This page records a search for the pressure at which the mean nearest-neighbour distance of Ga2SbAs (R3m) comes to 2.5199 Å, with a tolerance of 0.0040 Å. All runs use PET-OMat-S in UPET. Only the settings 0, 1.5, 3, 4.5 and 6 GPa are available for runs.

Starting at 0 GPa, the result is 2.5442 Å.

So far the result is too high, and we know that pressure usually brings the atoms closer together. That points to 1.5 GPa as the next setting. It gives 2.5220 Å. The result lies within the tolerance, which ends the search after two runs.